# Finding the biaxial strain in the (0001) plane that gives CuScO2 (P6_3/mmc) a set density

The density of CuScO2 (P6_3/mmc) depends on the biaxial strain in the (0001) plane. We look for the setting that gives 4.525 g/cm³, within 0.010 g/cm³. Each run uses rigid-ion Morse in LAMMPS. We restrict the search to the settings we can compute, which are -1.6, -0.8, 0, +0.8 and +1.6 %.

We begin with -0.8 %. This gives 4.647 g/cm³. Our current result is too high. Because stretching a crystal usually lowers its density, we choose 0 % next. That run gives 4.585 g/cm³.

A straight line through the last two runs reaches the target at about +0.77 %. The nearest available setting is +0.8 %. It gives 4.523 g/cm³. The result is within the tolerance, so no further run is needed.